The volume per atom of 11 crystals that contain germanium is to be calculated with r2SCAN in VASP 6.6.1, one candidate at a time, until one meets 11.43 Å³ within 0.60 Å³. The following table collects the mean atomic mass, which is known in advance for all candidates.

| candidate | structure | mean atomic mass (u) |
|---|---|---|
| Zr3Ta3NiGe2 | P-62m | 113.39 |
| RbGeI3 | cubic perovskite | 107.76 |
| Ti2WSi3Ge3 | C2 | 64.64 |
| ZrHfSiGeO8 | P2 | 41.54 |
| Si3Ge4Sn3 | Cm | 73.09 |
| Si5Ge5SnC | Pm | 52.86 |
| Zr4Pt7Ge6 | Im-3m | 127.43 |
| GePb4C3 | P-4m2 | 117.18 |
| ZnGe3O7 | C2 | 35.93 |
| NiPdSiGe | Pm | 66.46 |
| TiTaSi2Ge2 | C2 | 71.71 |

Previous results for crystals that contain germanium suggest that their volume per atom mostly rises with the mean atomic mass, being larger where the mean atomic mass is higher. This relation guided which candidates were tried.

The first candidate is TiTaSi2Ge2, whose volume per atom comes out as 15.08 Å³. This is too high, so a crystal with a lower mean atomic mass comes next: Si5Ge5SnC, whose mean atomic mass is 52.86 u. It gives 20.26 Å³. The result for Si5Ge5SnC runs against the rule of thumb and away from the target, indicating that the mean atomic mass does not fully determine it. The search proceeds. Since the result lies above the target, we turn to a crystal with a lower mean atomic mass, namely ZnGe3O7 (35.93 u), which yields 11.10 Å³. This crystal therefore meets the target of 11.43 Å³, which completes the search after three runs.